### A worked example: the electron affinity of MoS2 (P6_3/mmc) as a function of the number of layers

Here we want to know what number of layers brings the electron affinity of MoS2 (P6_3/mmc) to 4.150 eV, within a tolerance of 0.010 eV. Each step is a calculation with PBE using CP2K 2026.2. These calculations start from structures that had already been relaxed with PBE+D3(BJ). In this tutorial, the only settings we can run are 1, 2, 3 and 5 layers.

At 5 layers, the first run comes out at 4.377 eV. The first run already used a setting at the end of the range, and its value came out too high. That leaves only the settings on one side of it, so the next run uses 2 layers. It gives 4.225 eV. That moved toward the target but fell short. The next run is at 1 layer, further along, and gives 4.148 eV. With 4.148 eV at 1 layer, we have reached the target. The search took three runs.